Target: a volume per atom of 20.23 Å³ for Ti2TeSe2S (P3m1), within 0.10 Å³. I vary the pressure and calculate with PBE+D3(BJ), using GPAW. I can only run the calculation at 0, 2, 4 and 8 GPa.

First run, at 0 GPa: 21.40 Å³. I need to correct a value that is too high. Given that pressure lowers the volume per atom, the setting to try is 4 GPa. It yields 19.82 Å³. The target sits between the results at 0 GPa and 4 GPa. So I run 2 GPa. Result: 20.49 Å³. The results for 2 GPa and 4 GPa lie on either side of 20.23 Å³, and these two settings are neighbours. Both are outside the tolerance, so the search stops here. 2 GPa comes closest, with 20.49 Å³. A linear estimate gives 2.8 GPa for the target.